# Searching crystals of four elements for a target effective electron mass

We search 12 crystals of four elements for an effective electron mass of 0.371 mₑ, within 0.030 mₑ, calculating one candidate at a time with PBEsol in GPAW. The table lists the band gap of every candidate, taken from earlier calculations.

```
candidate            band gap (eV)
SrLi4Se2I2 (P4/mmm)            2.0
Sr2NbAlO6 (I4/m)               3.1
MgZn3Hg2Se6 (Cc)               0.5
Zn2Cd4Se5S (P3m1)              0.6
Cs4Hg2TeS3 (Pm)                1.8
KSr2AsI2 (P-6m2)               1.0
Ga2Cu2SeS3 (C2)                0.6
K3Li3AsP (R3m)                 1.1
Ca2MgP2O8 (R-3m)               4.9
Cd5HgSe3S3 (Cm)                0.4
SrSc2TiO6 (Imm2)               2.8
AlIn3Cd2O8 (R-3m)              1.2
```

The choice of candidate follows a pattern seen earlier for crystals of four elements. Where the band gap is larger, the effective electron mass is mostly larger as well. We begin with Sr2NbAlO6. Its effective electron mass comes out as 0.872 mₑ. Since the value exceeds the target, SrLi4Se2I2 follows, with a smaller band gap of 2.0 eV. It yields 0.555 mₑ. The last two results, joined by a straight line, reach the target at a band gap of about 1.4 eV. Next comes AlIn3Cd2O8, the closest left at 1.2 eV, which gives 0.188 mₑ. A straight line through the last two results puts the target at a band gap of about 1.6 eV. Of the remaining candidates, Cs4Hg2TeS3 comes nearest, with 1.8 eV, and it gives 0.495 mₑ. No crystal meeting the condition was found in four runs. Taken together with the guiding rule, the results narrow the wanted band gap to the interval between 1.2 eV and 1.8 eV. The untried candidates all lie outside it, so the search ends. The closest value obtained was 0.495 mₑ, for Cs4Hg2TeS3.